At what pressure does the lattice parameter b of RuO4 (C2/c) come to 3.990 Å (within 0.010 Å)? To find out, we ran vdW-DF-C09 calculations in SIESTA. Runs can only be done at the following settings: 0, 2, 4, 6 and 8 GPa.

At 0 GPa, the first calculation gives 4.235 Å. We know that pressure usually shortens the lattice parameters. With the current value too high, that points toward 4 GPa, which comes out at 4.042 Å. Drawing a straight line through the last two results puts the target near 5.1 GPa. We run the closest setting, 6 GPa, and get 3.986 Å. That lands within the tolerance, so we are done after three runs.